We look for the biaxial strain in the (0001) plane that brings the strain normal to the plane of GaBP2 (R3m) to -0.66 % within 0.07 %, calculating with PET-OMat-S in UPET 0.3.1. The possible settings for a run are limited to -1.6, -0.8, +0.8 and +1.6 %, so the answer has to be found among these values.

The first run, at +0.8 %, gives -0.31 %. The value so far is too high. Since a crystal that is stretched in a plane usually gets thinner across it, the next run moves to +1.6 %, which gives -0.63 %. This value satisfies the tolerance, so the protocol stops at this point.